Finding the biaxial strain in its plane that gives BiIO (single layer) the wanted band gap

Goal: find the biaxial strain in its plane at which BiIO (single layer) has a band gap of 1.799 eV, give or take 0.010 eV. Method: rSCAN in GPAW. The runs are limited to the following settings: 0, +0.75, +1.5 and +2.25 %.

Run 1 at 0 % comes out at 1.862 eV. First run: an extreme setting, and the value is too high. There is nothing further out in that direction, so the search moves the other way. +0.75 % gives 1.797 eV. This one is inside the tolerance, and the search ends with two runs.